Exercise: which of 13 crystals that contain silver has a density of 4.00 g/cm³, within 0.20 g/cm³? The density is calculated one candidate at a time with PBEsol in VASP.

The table lists the known mean atomic mass of every candidate.

| candidate | mean atomic mass (u) |
|---|---|
| LiGaAg2 (Heusler) | 73.1 |
| VAgS2 (R3m) | 55.7 |
| Al5Ag (C2/m) | 40.5 |
| RbAg2I3 (Cmcm) | 113.7 |
| In3Ag (Cmmm) | 113.1 |
| CuAg2Sn (P-6m2) | 99.5 |
| Ag2AuSn3 (P6_3/mmc) | 128.1 |
| Ag2HgSnTe4 (Pmm2) | 130.7 |
| Li3AgBr4 (R-3m) | 56.0 |
| AgAuPt2 (Pmm2) | 173.8 |
| Ca2AlAgTe4 (I-42m) | 90.7 |
| NiAgSbCl (R3m) | 80.9 |
| Sc2HfNbAg4 (Pmm2) | 99.1 |

The choice is guided by a trend seen in earlier results for crystals that contain silver: a higher mean atomic mass mostly comes with a higher density. For Ag2AuSn3, the first candidate, the calculation gives 9.48 g/cm³. The result exceeds the target. We therefore choose LiGaAg2, whose mean atomic mass is lower (73.1 u), and obtain 7.97 g/cm³. This result is too high. A crystal with a lower mean atomic mass is tried next. That is Al5Ag, with a mean atomic mass of 40.5 u. It gives 4.12 g/cm³. The condition is satisfied, and the search is complete after three runs.